For CdSe (zinc blende), we seek the share of Cd replaced by Mn at which the gap between filled and empty levels equals 0.402 eV within 0.030 eV, using PBEsol calculations in VASP. For reference, the available settings are 0, 6.25, 12.5 and 25 %, and no others.

Starting at 25 %, the calculation gives 0.184 eV.

Since the first run already used the outermost setting and fell short, only one side of the range is left to try. With 6.25 %, the value comes out at 0.298 eV.

The value moved toward the target but did not reach it. Going further, to 0 %, gives 0.471 eV.

No setting meets the target of 0.402 eV. The neighbouring settings 0 % and 6.25 % give results on either side of it, and both fall outside the tolerance. Of these, 0 % comes closest at 0.471 eV. Interpolating linearly, the target would be reached at about 2.5 %.